Calculations with PBE in VASP are used to find out at which biaxial strain in the (100) plane the volume per atom of NiSi (Pnma) equals 12.583 Å³, to within 0.030 Å³. The set of settings for which runs can be carried out is fixed to -1.2, 0, +1.2 and +2.4 %.

Starting at +1.2 %, the calculation returns 12.396 Å³.
A result that is too low can be corrected with a known relation, namely that stretching a crystal usually gives it more volume. Following it, the search continues at +2.4 %, which gives 12.585 Å³.
That is close enough to the target of 12.583 Å³, and the search stops after two runs.